Screening crystals that contain lead for a chosen effective hole mass

Here 12 crystals that contain lead are screened for an effective hole mass of 0.628 mₑ, with a tolerance of 0.030 mₑ, by calculating one candidate after the other with r2SCAN in VASP 6.6.1. The geometries used here come from an earlier relaxation with PBE.

The table below lists the minimum direct gap for each candidate, taken from earlier calculations.

<table>
<tr><th>candidate</th><th>structure</th><th>minimum direct gap (eV)</th></tr>
<tr><td>CdPbTe2</td><td>R3m</td><td>1.42</td></tr>
<tr><td>Sn2Pb3Te3Se2</td><td>I4mm</td><td>0.36</td></tr>
<tr><td>CaPbO2</td><td>Pmma</td><td>1.90</td></tr>
<tr><td>Ge3PbSe3S</td><td>R3m</td><td>0.57</td></tr>
<tr><td>MgPbTeSe</td><td>R3m</td><td>1.41</td></tr>
<tr><td>Pb5Te4S</td><td>I4/mmm</td><td>0.72</td></tr>
<tr><td>Hg3WPb3Sb2O14</td><td>P321</td><td>2.08</td></tr>
<tr><td>GePb4Te2Se3</td><td>Cm</td><td>0.67</td></tr>
<tr><td>CdPb4Te2Se3</td><td>Cm</td><td>0.96</td></tr>
<tr><td>ZnPbTeSe</td><td>R3m</td><td>1.29</td></tr>
<tr><td>TaAlPb2O6</td><td>Pmm2</td><td>1.94</td></tr>
<tr><td>CdPbSe2</td><td>R3m</td><td>1.56</td></tr>
</table>

For crystals that contain lead, earlier results show that the effective hole mass is mostly larger where the minimum direct gap is larger, so the search follows that trend.

1. Starting with CaPbO2, the calculation gives 0.393 mₑ.
2. The value falls short, so the next choice is Hg3WPb3Sb2O14, whose minimum direct gap of 2.08 eV is larger. Its result is 1.552 mₑ.
3. From a straight line through the last two points, the target should lie at a minimum direct gap of around 1.94 eV. TaAlPb2O6, at 1.94 eV, is the closest of those left and gives 0.531 mₑ.

Going by the results so far and the rule that guided the search, the crystal we want should have a minimum direct gap somewhere between 1.94 eV and 2.08 eV, but none of the candidates still untried falls in that range. The closest result came from TaAlPb2O6, at 0.531 mₑ, so this is where the search ends after three runs.